Setting the strain along [100] under uniaxial stress to match a wanted band gap for Sc2AlInN4 (P-4m2)

Goal of this workflow: a band gap of 3.108 eV (within 0.007 eV) for Sc2AlInN4 (P-4m2), reached by adjusting the strain along [100] under uniaxial stress. Each run is a GLLB-SC calculation in GPAW. The structures used here were relaxed beforehand with PBE. The set of settings that can be run is fixed to -2.25, -1.5, -0.75 and 0 %.

Running at 0 % first, we obtain 3.197 eV. With the first run at the end of the range already too high, every remaining candidate lies on one side. The workflow picks -0.75 % and obtains 3.152 eV.

From the last two runs, a linear estimate lands at about -1.48 %. The closest setting we have is -1.5 %. There the value is 3.104 eV. At -1.5 % we reach 3.104 eV, so the target is met. In all, three runs were needed.